This search covers 10 crystals that contain selenium. The target effective hole mass is 0.66 mₑ, within 0.02 mₑ. Candidates are calculated one after the other with PBE+D3 in CP2K. Known values of band gap from earlier calculations are given in the table for each candidate.

| candidate | band gap (eV) |
|---|---|
| InBiSe3 (P2_1/m) | 0.4 |
| Zn2TeSe (P3m1) | 0.5 |
| Sn3SeS5 (P3m1) | 0.8 |
| GaSe (P-6m2) | 0.7 |
| MgZn2Se3 (Imm2) | 1.7 |
| BaLi4Se2I2 (P4/mmm) | 1.4 |
| Zn4In2CuAgSe8 (Amm2) | 0.3 |
| Zn4TeSe2S (P3m1) | 0.4 |
| Li4PbSe2I2 (P4/mmm) | 0.8 |
| Zn3SeS2 (P3m1) | 1.5 |

Earlier results for crystals that contain selenium show a trend. Those with a larger band gap mostly have a larger effective hole mass. This guides the choice of candidates.

InBiSe3 is calculated first. The effective hole mass is 0.36 mₑ. Too low. So the next candidate has a larger band gap. This is Sn3SeS5, at 0.8 eV. Result: 0.65 mₑ. It matches 0.66 mₑ within the tolerance. The search ends with this crystal.